For NaAuO2 (Cmcm), the strain along [010] under uniaxial stress is changed until the mean nearest-neighbour distance comes to 2.1066 Å, within 0.0008 Å. Method: PBEsol. Program: VASP 6.6.1. Runs are available only at 0, +1, +2 and +3 %.

Starting at 0 % gives 2.0960 Å. Current value: too low. It is known that stretching a crystal usually moves its atoms apart. That points to +1 %, which gives 2.1011 Å. By a straight line through the last two results, the target lies near +2.1 %. So the next run is at +2 %. It gives 2.1067 Å. This is within the tolerance. The search ends.